Sought: a crystal among 10 crystals of space group C2/m that contain oxygen whose density is 5.68 g/cm³, within 0.09 g/cm³. The density is obtained with PBEsol in Quantum ESPRESSO, for one candidate at a time. Below, the mean atomic mass, already known for every candidate, is listed.

```
candidate   mean atomic mass (u)
Mn5O8                      30.98
LiFeS2O8                   21.24
Cu2P2O7                    27.37
TiO2                       26.62
Y2ScAg3O6                  53.53
Na3Ti2CoO6                 26.64
MoPb2O5                    73.79
KLaC2O6                    29.80
Zr2TiNbO8                  37.60
In2Ge2O7                   44.26
```

Earlier results for crystals of space group C2/m that contain oxygen show that those with a higher mean atomic mass mostly have a higher density. This was used to guide the choice of candidates. Mn5O8 is calculated first. A density of 5.14 g/cm³ is obtained. A crystal with a higher mean atomic mass is required, as the last value is too low. Zr2TiNbO8, whose mean atomic mass is 37.60 u, yields 5.24 g/cm³. With the result too low, In2Ge2O7 is taken next, as its mean atomic mass of 44.26 u is higher. It gives 5.67 g/cm³. The target 5.68 g/cm³ is thereby met, so this crystal was taken as the one looked for.